**Locating the biaxial strain in the (100) plane at which SiO2 (I4/mmm) reaches the wanted volume per atom**

We look for the biaxial strain in the (100) plane that gives SiO2 (I4/mmm) a volume per atom of 17.659 Å³, to within 0.020 Å³, using rigid-ion Morse in LAMMPS. The only settings we can calculate are -2, -1, 0, +1 and +2 %.

First run at +2 %: 17.715 Å³. So far the value is too high, and stretching a crystal usually gives it more volume. This points to +1 % as the next setting. It gives 17.690 Å³. From the last two runs a straight line gives roughly −0.2 %. We take 0 % as the nearest setting. Result: 17.650 Å³. That is within the tolerance. The search takes three runs in total.